The task is to find, among 12 crystals that contain gallium, a crystal with a minimum direct gap of 0.450 eV, to within 0.030 eV. Each candidate is calculated separately with PBEsol+D3(BJ) in SIESTA 5.4.2. The geometries used here come from earlier relaxations with PBE+D3(BJ).

The mean atomic mass of every candidate is already known and is listed below.

| candidate | mean atomic mass (u) |
|---|---|
| Ga3In3Se4S2 (Cm) | 77.8 |
| Ga3In3TeSe5 (Cm) | 89.7 |
| GaIn3Se4 (P3m1) | 91.3 |
| GaInSeS (Cm) | 73.9 |
| GaSe (P-6m2) | 74.3 |
| Ga4Te2SeS (P3m1) | 80.6 |
| Ga2B4P3N3 (Amm2) | 26.5 |
| Ga4Se3S (P3m1) | 68.5 |
| Ga3In9TeSe6S5 (P31m) | 83.5 |
| Ga4TeSe3 (P3m1) | 80.4 |
| Ga3InTeSe3 (P3m1) | 86.1 |
| GaInS2 (P-3m1) | 62.2 |

Earlier results for crystals that contain gallium suggest a rule. Those with a higher mean atomic mass mostly show a smaller minimum direct gap, and this steers the choice. The search begins with GaSe, which gives 0.740 eV. This is too high, so the next candidate has a higher mean atomic mass: Ga3In3TeSe5, with 89.7 u. It gives 0.395 eV. Drawing a straight line through the last two results gives a mean atomic mass of about 87.2 u for the target. Next, then, is Ga3InTeSe3 (86.1 u), with 0.326 eV. Against expectation, Ga3InTeSe3 moved the result away from the target. The mean atomic mass alone does not decide, and the search continues. We need a higher value and therefore a lower mean atomic mass. The next candidate, Ga3In3Se4S2 (77.8 u), yields 0.512 eV. A straight line through the last two results puts the target at a mean atomic mass of about 80.6 u. Of those left, Ga4Te2SeS comes nearest (80.6 u), and it gives 0.434 eV. This crystal is the one that was looked for, and the search ends.